Using GLLB-SC in GPAW 26.7.0, the effective hole mass is calculated candidate by candidate until one of the 13 crystals of four elements comes within 0.1 mₑ of 0.8 mₑ. For the crystal structures, a prior relaxation with PBE was used. Each candidate's minimum direct gap comes from earlier calculations and is shown in the following table.

\begin{tabular}{lrr}
\hline
candidate & structure & minimum direct gap (eV) \\
\hline
ZnPbSeS & P3m1 & 2.2 \\
GeSnSb4Te8 & P1 & 0.4 \\
Mg3Hg3Se5S & Cm & 1.1 \\
MgZn2Cd3S6 & P3m1 & 2.8 \\
ScAlGaN3 & P3m1 & 3.7 \\
ZrHf2SiO8 & Cm & 6.7 \\
AlGa3In2N6 & Cm & 2.0 \\
SnPbTeS & R3m & 0.7 \\
AlGa6InP8 & Pm & 2.3 \\
CdPbTeSe & Pmm2 & 2.0 \\
Ba2MgB6O12 & R-3 & 9.3 \\
Ag6BiSbSe6 & R3 & 2.0 \\
Pb8Te3Se4S & P3m1 & 1.8 \\
\hline
\end{tabular}

Within crystals of four elements, earlier results point to a larger effective hole mass for those with a larger minimum direct gap, in most cases. This serves as a guide in the search. The first candidate is Ag6BiSbSe6, and its effective hole mass comes out as 0.5 mₑ. With the result too low, MgZn2Cd3S6 follows, having a larger minimum direct gap of 2.8 eV. It gives 0.6 mₑ. By a linear estimate from the last two results, the target corresponds to a minimum direct gap of about 4.4 eV. Among those left, ScAlGaN3 is nearest with 3.7 eV. It gives 0.8 mₑ. Here the search is complete. This is the crystal that matches 0.8 mₑ.